At which biaxial strain in the (0001) plane does the volume per atom of InAu (P3m1) come to 22.92 Å³, within 0.03 Å³? This is determined with PBE in VASP. Calculations are available for -3, -2, -1 and 0 % only.

At 0 %, the first run yields 23.18 Å³.

It is known that stretching a crystal usually gives it more volume. As the current value is too high, -2 % is run next and gives 22.71 Å³.

The target is estimated at about -1.1 % by a straight line through the last two points. A run at -1 %, the nearest available setting, gives 22.94 Å³.

This result lies within the tolerance, so no further runs are made.